Our question is which of 8 single layers has an electron affinity of 6.3 eV, allowing a tolerance of 0.1 eV. We calculate the electron affinity with r2SCAN+rVV10 in VASP 6.6.1, one candidate after another. It is important to know that the atomic positions and cell shapes came from an earlier relaxation with r2SCAN. Before we start, it helps to look at what earlier calculations tell us. The following table gives the band gap for each candidate.

| candidate | band gap (eV) |
|---|---|
| PbAsSe | 0.97 |
| W2SeS3 | 1.85 |
| ZrTiSn2S8 | 0.48 |
| SnAsSe | 2.04 |
| GeAsSe | 2.22 |
| PtSnS4 | 1.46 |
| WMo2Se6 | 1.54 |
| ZrSnS4 | 0.64 |

A helpful pattern comes from earlier results for single layers: when the band gap is larger, the electron affinity is mostly smaller. We use this to decide where to look.

1. The first candidate is GeAsSe, and the calculation gives an electron affinity of 3.7 eV.
2. This is too low, so we next try a crystal with a smaller band gap: ZrTiSn2S8, whose band gap is 0.48 eV. It gives 6.3 eV.

This crystal therefore meets the target of 6.3 eV within the tolerance, and the search stops after two runs.